Lattice parameter a of Ni3Pd (Fm-3m) and the pressure required for a given value

At what pressure does the lattice parameter a of Ni3Pd (Fm-3m) reach 5.6715 Å, within 0.0050 Å? Calculations with PET-OMat-S in UPET 0.3.1 are used to answer this. Only the settings 0, 3, 6 and 12 GPa may be used for the runs.

The first calculation, at 0 GPa, yields 5.7818 Å. The last value was too high, and pressure usually shortens the lattice parameters. Accordingly, 3 GPa is tried next and yields 5.7515 Å.

Linear estimation from the last two runs suggests 10.9 GPa. Taking the nearest available setting, 12 GPa, one obtains 5.6732 Å. That result lies within the tolerance, and the search is complete.